Search for the pressure that gives TaC (rock salt) the wanted Drude plasma energy

For TaC (rock salt), the pressure was sought at which the calculated Drude plasma energy equals 8.406 eV within 0.008 eV. All runs used PBEsol in VASP. At 0, 2.5, 5, 7.5 and 10 GPa, and at no other setting, runs could be performed.

The search begins at 0 GPa, where the result is 8.279 eV. At the outermost setting the value already fell short of the target, which leaves settings on one side only. Of these, 5 GPa is run next, with a result of 8.368 eV. The linear estimate based on the last two runs is about 7.1 GPa. Running at the nearest available setting, 7.5 GPa, yields 8.404 eV. That is close enough to 8.406 eV, and the search concludes after three runs.